Calculations with PBEsol in GPAW were used to find the share of Bi replaced by Sn at which the lattice parameter c of InBi (P4/nmm) came to 4.784 Å, to within 0.030 Å. Runs were available for 0, 6.25, 12.5 and 25 %, and only for these.

The search began at 6.25 %, which gave 4.886 Å. A second run was made at 12.5 %, because the value was too high and one run did not show the direction. This run gave 4.872 Å. The direction was right but the target was not yet reached, so a run at 25 % followed, giving 4.729 Å. The closest result was 4.729 Å, obtained with 25 %. No setting fell within the tolerance: the neighbouring settings 12.5 % and 25 % gave results on either side of 4.784 Å, and a straight line between them reached it at about 20.2 %.

The following table records every run in the order it was made.

| share replaced (%) | c (Å) |
|---|---|
| 6.25 | 4.886 |
| 12.5 | 4.872 |
| 25 | 4.729 |